Sought: the thickness of a hydrogen-capped film with (10-10) faces at which Ge (P6_3/mmc) has a minimum direct gap of 0.9 eV, within 0.1 eV. Calculated with PBEsol in GPAW 26.7.0. Runs are possible only at the following settings: 3.5, 6.9, 10.4 and 13.9 Å.

The search starts at 10.4 Å, with a result of 0.7 eV. This is too low, and one run does not show which way to go. A second run at 3.5 Å gives 1.4 eV.

Since the target falls between the results at 3.5 Å and 10.4 Å, the next run is at 6.9 Å: 0.9 eV. The result is within the tolerance, and the search stops.